Which number of layers gives MoS2 (P6_3/mmc) an electron affinity of 4.412 eV, within 0.010 eV? Calculations with r2SCAN in VASP 6.6.1 settle this. We relax the crystal structures with PBE+D3(BJ) before these calculations. We can run the calculations only at 1, 2, 3 and 5 layers.

Starting at 3 layers, we obtain 4.348 eV. The result falls short, and a single run does not tell us which way to move. A run at 1 layer gives 4.205 eV.

That step takes us away from the target, so we go the other way, to 5 layers, and obtain 4.414 eV. With this result inside the tolerance, the search is complete.